At which thickness of a film with (11-20) faces does the surface energy of InAg (P3m1) come to 0.580 J/m², within 0.002 J/m²? I answered this with calculations using PET-OMAD-S in UPET 0.3.1. Only 4.7, 6.2, 7.8 and 9.4 Å can be used as settings.

The first run, at 4.7 Å, gives 0.677 J/m². First run: an extreme setting, and the value is too high. There is nothing further out in that direction, so the search moves the other way. 6.2 Å gives 0.579 J/m². The value is within the tolerance, so the search was complete after two runs.